The aim is to find the biaxial strain in the (100) plane that gives In2O3 (C2/m) a strain normal to the plane of -1.813 %, to within 0.200 %. We run calculations with r2SCAN in VASP to find it. The runs are limited to -2, -1, +1 and +2 %.

At -2 %, the first run gives 1.953 %. It is known that a crystal that is stretched in a plane usually gets thinner across it. The current value is too high, so the next setting was -1 %. This run gave 0.953 %. The last two runs give a linear estimate of about +1.8 %. The nearest available setting is +2 %. It gives -1.760 %. This result is within the tolerance. The search took three runs in total.